# In search of the right number of layers: the band gap of Ge2SeS (Pmc2_1)

The aim here is to find the number of layers at which Ge2SeS (Pmc2_1) attains a band gap of 1.233 eV, to within 0.020 eV. The answer comes from calculations with LDA, run in GPAW. The crystal structures used here had previously been relaxed with rev-vdW-DF2. Calculations are available only at the following settings: 1, 2, 3 and 4 layers.

The search begins at 3 layers, where the result is 0.921 eV. This is too low, and a single run does not show which way to go, so a second run is made at 1 layer. It gives 1.226 eV. That is close enough to the target of 1.233 eV, so the search stops after two runs.